I searched 13 crystals that contain copper for one with a c-axis Drude plasma energy of 6.4 eV, allowing 0.1 eV either way. The c-axis Drude plasma energy of each candidate came from a separate r2SCAN calculation in the unnamed code. Here is the Fermi velocity of each candidate, taken from earlier calculations:

```
candidate         mean Fermi velocity (×10⁵ m/s)
CuPdSn2 (P-3m1)                             10.7
InNi2Cu (I4/mmm)                             6.8
Al2CuRu (P4/mmm)                             7.0
InCuAu2 (I4/mmm)                            14.0
La2CuPd (P4/mmm)                             4.4
NiCuSn (P3m1)                                6.1
Cu3Pt (I4/mmm)                               7.8
Al2CuAu (P3m1)                               8.9
AlCu2Pt (I-4m2)                              8.3
Cu2AgRh (P4/mmm)                             4.8
CuRu3 (P-6m2)                                5.2
AlNi2Cu (P4/mmm)                             4.7
Cu3Pd (I4/mmm)                               8.3
```

A helpful pattern from earlier work on crystals that contain copper is that those with a higher Fermi velocity mostly have a higher c-axis Drude plasma energy. We can use that to decide which candidate to try.

1. For the first run I took Cu2AgRh, and the result is 5.6 eV.
2. Since the value falls short, the next candidate is NiCuSn, whose Fermi velocity of 6.1 ×10⁵ m/s is higher. The result is 6.4 eV.

That is close enough to 6.4 eV, so the search stops with this crystal.